For Zn3CdSe2S2 (P3m1), we seek the pressure at which the lattice parameter c comes to 12.815 Å within 0.020 Å, using Stillinger-Weber calculations in LAMMPS 22 Jul 2025. Calculations are available only at 0, 2, 4, 6 and 8 GPa, so the answer must be chosen from these settings.

At 0 GPa, the starting point, the result is 12.962 Å. It is known that pressure usually shortens the lattice parameters. The present value is too high, so the search moves to 2 GPa and obtains 12.856 Å. Moving on in the same direction to 6 GPa gives 12.695 Å, since the previous step had not gone far enough. Between 2 GPa and 6 GPa the value passes the target, so the search continues at 4 GPa, which gives 12.768 Å. Between the neighbouring settings 2 GPa and 4 GPa the result crosses 12.815 Å, but no available setting lands within the tolerance. The closest is 2 GPa, at 12.856 Å. A linear estimate puts the crossing at about 2.9 GPa.